Among 12 crystals of space group P2, one with a maximum zone-centre phonon frequency without LO shift of 1110.94 cm⁻¹, within 30.00 cm⁻¹, is sought. Calculations use SevenNet-l3i5 in SevenNet, for one candidate at a time.

For all candidates, the mean atomic mass is known in advance. It is given below.

| candidate | mean atomic mass (u) |
|---|---|
| Sc2TaNbO8 | 40.98 |
| HfNbVSi6 | 54.54 |
| Co2WTeO8 | 46.44 |
| ZrMoSi4 | 49.92 |
| HfNbSi2O8 | 37.96 |
| LaScTa2O8 | 56.15 |
| CdCuW2O8 | 55.97 |
| HfSiGeO6 | 41.69 |
| TiTaNbSi6 | 54.47 |
| ZrSiSnO6 | 37.11 |
| ZrSiGeS6 | 42.70 |
| TiSiO4 | 23.32 |

Earlier work on crystals of space group P2 shows a trend. A higher mean atomic mass mostly comes with a lower maximum zone-centre phonon frequency without LO shift. The next candidate is chosen with this in mind.

We start with LaScTa2O8. The calculated maximum zone-centre phonon frequency without LO shift is 780.89 cm⁻¹.

The value falls short of the target. A lower mean atomic mass is called for. ZrSiGeS6 has 42.70 u and gives 497.77 cm⁻¹.

For ZrSiGeS6, the value moved away from the target, contrary to the rule of thumb. The mean atomic mass alone does not decide the result. We continue. Since the result is too low, ZrSiSnO6 comes next. Its mean atomic mass of 37.11 u is lower. The calculation gives 1003.02 cm⁻¹.

This lies below the target. We therefore try TiSiO4, whose mean atomic mass is lower, at 23.32 u. Its result is 1103.54 cm⁻¹.

This crystal meets the target of 1110.94 cm⁻¹. No more candidates need testing.